Mean nearest-neighbour distance of crystals of space group I4/mcm: screening for a target value

Target: mean nearest-neighbour distance of 2.071 Å, within 0.040 Å, among 11 crystals of space group I4/mcm. Method PBE, program SIESTA 5.4.2, one candidate per run. Known mean atomic masses of the candidates:

```
candidate  mean atomic mass (u)
CsAgF3                    59.55
TlTe                     165.99
LiInTe2                   94.24
TlS                      118.22
Ba5Si3                    96.36
LaAlO3                    42.78
KSn2I5                   113.88
LuYO3                     62.37
Y5Ni2Bi                   96.36
PdPb2                    173.61
Ni2C                      43.13
```

Previous results show that, for crystals of space group I4/mcm, the mean atomic masses and mean nearest-neighbour distances mostly rise together: a higher mean atomic mass goes with a larger mean nearest-neighbour distance. The choice was made accordingly.

TlS is calculated first: 2.865 Å. To bring the value down, Ni2C is calculated (mean atomic mass 43.13 u, lower): 2.097 Å. This crystal is the one sought, and the search ends here.